Selecting among crystals that contain phosphorus by shear modulus

Which of 8 crystals that contain phosphorus has a shear modulus of 65.9 GPa, within 4.0 GPa? To answer this, the candidates are calculated one at a time with HISS in the unnamed code.

Below, the mean nearest-neighbour distance of each candidate is given. All values stem from earlier calculations.

| candidate | structure | mean nearest-neighbour distance (Å) |
|---|---|---|
| Ag3P | ReO3 type | 2.4029 |
| B4AsP3 | Cm | 1.9591 |
| Na3P | ReO3 type | 2.7399 |
| Zn3In3As2PTe3 | Cm | 2.5005 |
| Zn3In3AsP2Te3 | Cm | 2.4834 |
| Sr2NiCuP2 | P-6m2 | 2.5887 |
| AlB3As2P2 | Fmm2 | 2.0541 |
| Al3BAs2P2 | Fmm2 | 2.1727 |

Among crystals that contain phosphorus, the mean nearest-neighbour distance and the shear modulus mostly move in opposite directions. So a larger mean nearest-neighbour distance points to a lower shear modulus. This guides the next choice.

The search begins with Sr2NiCuP2, which gives 43.5 GPa. This falls short of the target. The next crystal, Zn3In3As2PTe3, has a smaller mean nearest-neighbour distance of 2.5005 Å. Its result is 30.4 GPa. This is further from the target than before, although the rule of thumb said otherwise. The case of Zn3In3As2PTe3 shows that the mean nearest-neighbour distance is not all that counts. The search goes on. To bring the value up, I go to a crystal with a smaller mean nearest-neighbour distance: Ag3P (2.4029 Å). It gives 12.0 GPa. The result for Ag3P moved away from the target. This goes against the rule of thumb. So the mean nearest-neighbour distance is not all that counts. The search goes on. As the value fell short of the target, the next candidate was Al3BAs2P2, whose mean nearest-neighbour distance was smaller at 2.1727 Å. The result was 65.2 GPa. Al3BAs2P2 meets the target of 65.9 GPa with 65.2 GPa. The search took four runs.